Which biaxial strain in the (001) plane gives AlGaPN (Cm) a mean nearest-neighbour distance of 2.0653 Å, within 0.0010 Å? To find out, we ran PBEsol calculations in VASP at several settings. Only the settings -1.6, -0.8, 0, +0.8 and +1.6 % were available for the runs.

The initial setting is 0 %, and it gives 2.0538 Å. Because stretching a crystal usually moves its atoms apart, a result that is too low tells us which side of the range to try next. We therefore choose +0.8 % and obtain 2.0592 Å. Based on a linear estimate through the last two runs, the target should lie at about +1.70 %. At +1.6 %, the nearest available setting, the result is 2.0647 Å. This is within the tolerance, and the search ends with three runs in total.

All runs discussed so far are summarized in the following table, listed in the sequence in which they were carried out.

| strain (%) | mean nearest-neighbour distance (Å) |
|---|---|
| 0 | 2.0538 |
| 0.8 | 2.0592 |
| 1.6 | 2.0647 |